A density of 3.4 g/cm³, to within 0.2 g/cm³, is sought among 17 crystals of space group Cm that contain tin. One candidate at a time is calculated with SevenNet-0 in SevenNet 0.13.0.

The following table gives the mean atomic mass, already known, for every candidate.

```
candidate      mean atomic mass (u)
Ni3Sn3Bi                     105.88
Si3GeSn3Pb2C3                 80.29
SnPb2SeS2                    112.70
ZnIn4SnN6                     60.62
Si4Ge6SnPb                    72.84
MnSnBi2O6                     68.76
Sn2Sb2Se5                     97.31
Si4Sn                         46.21
MgSn4Se2S3                    75.33
SiGeSnC3                      42.58
Ge3SnTe3Se                    99.80
Hf2Sn2SeS7                    74.82
MgSn4Te2Se3                   99.13
Si6Ge4SnC                     49.15
Si3GeSn6                      86.91
Mg5SnO6                       28.02
Si3Ge8Sn3                     72.96
```

Among crystals of space group Cm that contain tin, those with a higher mean atomic mass have mostly been found to have a higher density as well. The choice is guided accordingly.

A first calculation is made for SnPb2SeS2, giving 6.8 g/cm³.

Since the result is too high, a lower mean atomic mass is required. The candidate ZnIn4SnN6 (60.62 u) gives 6.5 g/cm³.

As the value lies above the target, Mg5SnO6 is selected, having a lower mean atomic mass of 28.02 u. It gives 3.5 g/cm³.

The target, 3.4 g/cm³, is met by this crystal, which is therefore the one sought.